For Zn3CdO4 (Pm), the mean nearest-neighbour distance is to be brought to 2.022 Å within 0.002 Å by choosing the biaxial strain in the (001) plane. Runs use BLYP in the unnamed plane-wave code. No setting other than -3, -1.5, 0, +1.5 and +3 % can be run.

A first run is made at 0 %. It gives 2.038 Å.

-1.5 % is tried next because the value so far is too high and stretching a crystal usually moves its atoms apart. The result is 2.028 Å.

A straight line through the last two runs reaches the target at about -2.4 %. The nearest available setting, -3 %, gives 2.019 Å.

No setting meets the tolerance. The target of 2.022 Å lies between the results for -3 % and -1.5 %, which are neighbouring settings, but neither is close enough. The nearer is -3 %, at 2.019 Å. A straight line between the two results reaches 2.022 Å at about -2.5 %.